At which biaxial strain in the (0001) plane does the mean nearest-neighbour distance of InAlN2 (R3m) come to 1.9532 Å, within 0.0020 Å? This is determined with PET-OMAD-S+D3(BJ) in UPET. No settings other than -3, -1.5, 0, +1.5 and +3 % were considered in the runs.

A first run at -1.5 % gives 1.9327 Å. So far the value is too low. 0 % is tried next, since stretching a crystal usually moves its atoms apart. It gives 1.9424 Å.

Linear estimation from the last two results gives about +1.7 %. At +1.5 %, the nearest setting available, 1.9520 Å is obtained. The target of 1.9532 Å is met within the tolerance, and the search is stopped.